Which of the crystals that contain germanium has the band gap we want

The goal is to find, among 10 crystals that contain germanium, one with a band gap of 4.66 eV to within 0.20 eV. We compute the band gap candidate by candidate, using LAK in VASP. Just so it's clear where the structures come from, they had been relaxed with PBEsol beforehand, not with the method used for these values. The table gives the mean atomic mass for all the candidates, known beforehand.

| candidate | mean atomic mass (u) |
|---|---|
| NiPd2PtSiGe3 (Pm) | 89.1 |
| Hf3GeO8 (P-4m2) | 61.3 |
| Hf2Ni2GeSn (P-4m2) | 111.0 |
| Ni5Ru2Si2Ge2 (P3m1) | 63.4 |
| BaGeP2O8 (C2/m) | 33.3 |
| PdPtSiGe (Pm) | 100.6 |
| SrGe2PbO6 (P4/mmm) | 53.6 |
| SiGeO4 (C2) | 27.5 |
| SiGe (P6_3/mmc) | 50.4 |
| Co4PtGe (P-6m2) | 83.9 |

We can lean on earlier results here. For crystals that contain germanium, a higher mean atomic mass mostly comes with a smaller band gap.

1. Starting with SrGe2PbO6, we get a band gap of 0.72 eV.
2. The result lies below the target. The next candidate therefore has a lower mean atomic mass, namely SiGeO4 at 27.5 u, and gives 4.80 eV.

So this is the crystal we were looking for.